Among 11 crystals of three elements, which one has a density of 5.305 g/cm³ to within 0.300 g/cm³? We calculate the density with SevenNet-0 in SevenNet, taking one candidate at a time.

The known values of the mean atomic mass for all candidates are collected in the table below.

| candidate | structure | mean atomic mass (u) |
|---|---|---|
| ZrCoAs | P-42m | 75.0 |
| Cu3Ag3Sn2 | Pmm2 | 94.0 |
| LuTlSe2 | R-3m | 134.3 |
| Sc3In2N5 | Immm | 43.5 |
| NbCo4W | F-43m | 85.4 |
| Al4AsP3 | Cm | 34.5 |
| Ta2CN | P4/nmm | 97.0 |
| Ta2NbN3 | Amm2 | 82.8 |
| GaIn2Sb3 | Imm2 | 110.8 |
| NbBiO4 | Cmc2_1 | 61.0 |
| Nb2SiS | Imm2 | 61.5 |

Among crystals of three elements, a higher mean atomic mass mostly goes with a higher density, as earlier results show. This tells us which candidates to try first.

Starting with LuTlSe2, we obtain a density of 7.837 g/cm³. To bring the value down, the next candidate is GaIn2Sb3, with a lower mean atomic mass, namely 110.8 u. Its result is 5.359 g/cm³. Since the result falls within the tolerance, the search ends with this crystal.